The aim is to find the pressure that brings the volume per atom of Li4MgZnSiGeO8 (Pm) to 10.46 Å³, within 0.03 Å³. Each run is a rigid-ion Morse calculation in LAMMPS. For reference, the available settings are 0, 1.5, 3, 4.5 and 6 GPa, and no others.

The first run, at 0 GPa, gives 10.62 Å³. The current value is too high. From physics, pressure lowers the volume per atom, so the search steps to 3 GPa. This gives 10.35 Å³. From the last two runs, a linear estimate gives roughly 1.8 GPa. The next run is at 1.5 GPa, the nearest available setting, with a result of 10.48 Å³. With 10.48 Å³ at 1.5 GPa, the target is met.

Each run mentioned above is listed here, from first to last.

```
pressure (GPa)  volume per atom (Å³)
0                              10.62
3                              10.35
1.5                            10.48
```